**Volume per atom of Ca3FeCu2O6 (P4/mmm) as a function of biaxial strain in the (001) plane**

Calculations with PET-OMat-S in UPET 0.3.1 are used to find the biaxial strain in the (001) plane at which Ca3FeCu2O6 (P4/mmm) has a volume per atom of 12.34 Å³, within 0.01 Å³. No settings other than 0, +0.5, +1 and +1.5 % can be used for runs.

A first run is made at 0 % and gives 12.25 Å³. Because stretching a crystal usually gives it more volume, and the value so far is too low, the search was moved to +1 %. A value of 12.44 Å³ was found. A straight-line estimate through the last two points gives about +0.47 %. The nearest available setting is +0.5 %, and it yields 12.35 Å³. This is within the tolerance, and the search ends after three runs.